## Search among crystals that contain phosphorus for a specified value of the minimum direct gap

Calculations with PBEsol in VASP are used to find, among 11 crystals that contain phosphorus, a crystal whose minimum direct gap equals 2.93 eV to within 0.08 eV. Only one candidate is calculated at a time. The following table gives the known mean atomic mass of each candidate.

| candidate | structure | mean atomic mass (u) |
|---|---|---|
| Mg3PCl3 | Pm-3m | 30.0 |
| Al2Ga4As5P | Cm | 61.5 |
| Na4TiP2O9 | Cmme | 21.6 |
| B4Sb3P | Cm | 54.9 |
| Ga5SbAs2P2 | Imm2 | 68.2 |
| Ga3AsP2 | Imm2 | 57.7 |
| TaSb2PO10 | Amm2 | 44.0 |
| Ga5InAs2P4 | Cm | 61.4 |
| Rb2Hf2Au2PN3 | Fmm2 | 99.5 |
| AlIn3P4 | P3m1 | 61.9 |
| MgPbP2 | I-42d | 73.4 |

In earlier results for crystals that contain phosphorus, the mean atomic mass and the minimum direct gap mostly change in opposite directions. This relation, limited to crystals that contain phosphorus, served as a guide in the search.

1. Starting with MgPbP2, a value of 0.42 eV is obtained.
2. Since the value is too low, the search moves to a lower mean atomic mass. For Mg3PCl3, with 30.0 u, 2.32 eV is obtained.
3. As the value falls short of the target, a candidate with a lower mean atomic mass is chosen, namely Na4TiP2O9 (21.6 u), which yields 2.94 eV.

This crystal is thus the one sought, and no further candidates were calculated. In total, three runs were made.